The task is to identify which of 12 crystals that contain phosphorus has a shear modulus of 28.59 GPa within 3.00 GPa. Candidates are calculated one after another with LDA, using SIESTA 5.4.2. The following table lists the formation energy of the candidates as determined in earlier calculations.

| candidate | structure | formation energy (eV/atom) |
|---|---|---|
| ZrCoP | half-Heusler | -1.12 |
| GaP | wurtzite | -0.39 |
| In4Sb3P | P-43m | -0.09 |
| In2BiP | P-4m2 | 0.00 |
| NbP | I4_1md | -1.12 |
| Mg2HgAsP | P3m1 | -0.42 |
| Ga3As2P | I-4m2 | -0.35 |
| Na2SbPN4 | I-4 | -0.60 |
| AlIn2Sb2P | I-4m2 | -0.13 |
| BaPb2P2 | P-3m1 | -0.37 |
| InP | rock salt | -0.03 |
| Al4AsP3 | P-43m | -0.58 |

The choice of the next candidate was guided by earlier results for crystals that contain phosphorus, according to which the shear modulus mostly falls as the formation energy rises.

Starting with Ga3As2P, a value of 48.11 GPa is obtained. As the value exceeds the target, a candidate with a higher formation energy is chosen, namely In4Sb3P (-0.09 eV/atom), which yields 22.71 GPa. From a linear estimate, a formation energy of about -0.15 eV/atom is expected to give the target. The calculation is therefore performed for AlIn2Sb2P (-0.13 eV/atom), the closest remaining candidate, giving 28.43 GPa. This crystal is thus the one sought, and no further candidates were calculated. In total, three runs were made.